Using UPET with PET-OMAD-S, we searched for the pressure that brought the lattice parameter c of BaTaTe3 (P6_3/mmc) to 5.9788 Å, within a tolerance of 0.0070 Å. Only the settings 0, 1.5, 3 and 4.5 GPa were available for the calculations.

The search began at 3 GPa, which gave 5.9310 Å.

The result was too low, so the next setting was taken on the side indicated by the relation that pressure usually shortens the lattice parameters. 1.5 GPa was then calculated, giving 5.9748 Å. The target of 5.9788 Å was thus met within the tolerance, and no further runs were made.